Which of 10 crystals of space group Amm2 that contain phosphorus has a mean nearest-neighbour distance of 2.5020 Å, within 0.0050 Å? The mean nearest-neighbour distance is calculated with PET-OMAD-S in UPET 0.3.1, one candidate at a time.

For each candidate, the mean atomic mass is available in advance, as shown below.

```
candidate     mean atomic mass (u)
Al4AsP3                      34.47
Sr2Zr2P3Cl3                  55.70
Al4BiP3                      51.23
AlIn3P4                      61.92
Al2In2SbP3                   62.29
Al4P3N                       26.86
Au2PbSbP                    150.77
Al2In2AsP3                   56.43
Al4SbP3                      40.33
Al2In2SbAs2P                 73.27
```

For crystals of space group Amm2 that contain phosphorus, a larger mean nearest-neighbour distance has mostly been found together with a higher mean atomic mass in earlier results, and candidates are chosen on this basis.

The first crystal calculated is Al4SbP3, with a mean nearest-neighbour distance of 2.4048 Å.

Too low a value calls for a higher mean atomic mass, and Al2In2SbP3, with 62.29 u, is calculated next, yielding 2.4624 Å.

By a straight line through the last two points, the target lies near a mean atomic mass of 77.39 u. Al2In2SbAs2P, with 73.27 u, comes closest and gives 2.5030 Å.

The crystal looked for is thus identified, its result matching the target of 2.5020 Å.